# Exercise: setting the transverse strain of ZnGa2In2CuO8 (Pm) by changing the strain along [010] under uniaxial stress

Here the task is to tune the strain along [010] under uniaxial stress until the transverse strain of ZnGa2In2CuO8 (Pm) is 0.8 %, within 0.1 %. The runs are done with PBEsol in VASP 6.6.1. The settings you can choose from are -2, -1, +1 and +2 %, and nothing in between can be run.

Starting at +1 %, we obtain -0.4 %. So far the value is too low. Since a crystal that is stretched in one direction usually shrinks across it, the next run uses -1 %, which gives 0.4 %. A straight line through the last two runs reaches the target at about -2.0 %. The nearest available setting is -2 %, which gives 0.8 %. That meets the target of 0.8 % within the tolerance, and the search ends.